Which of the films with (100) faces has the wanted ionisation energy

This entry searches 9 films with (100) faces for one whose ionisation energy is 4.83 eV to within 0.06 eV. Candidates are calculated one after another with PBEsol, using GPAW 26.7.0. Values of the band gap from earlier calculations are available for all candidates and are shown below.

```
candidate       crystal structure                     film  band gap (eV)
Si3Ge(100)                   C2/m          6.3 Å, H-capped          1.272
Mg2SiGeO6(100)                  –  10 Å, Ge at the surface          2.697
Si5Ge2C3(100)                  C2                   15.3 Å          0.377
SiGe3(100)                   C2/m         13.0 Å, H-capped          0.654
ZrO2(100)                P4_2/nmc                    7.2 Å          3.459
GeSiC2(100)                 P-4m2          7.9 Å, H-capped          2.008
YSc2InN4(100)              I4/mmm                    7.0 Å          0.972
Mg5ZnO6(100)                 C2/m                   19.0 Å          3.185
Si3Sn(100)                   Pmma          4.0 Å, H-capped          1.810
```

For films with (100) faces, earlier calculations indicate that where the band gap is larger, the ionisation energy is mostly higher as well. This trend steers the search.

The calculation for SiGe3(100), the first candidate, yields an ionisation energy of 4.47 eV. To bring the result up, a crystal with a larger band gap is needed, and Si3Ge(100), with a band gap of 1.272 eV, gives 4.80 eV. This meets the target of 4.83 eV within the tolerance, so this crystal is the match, after two runs.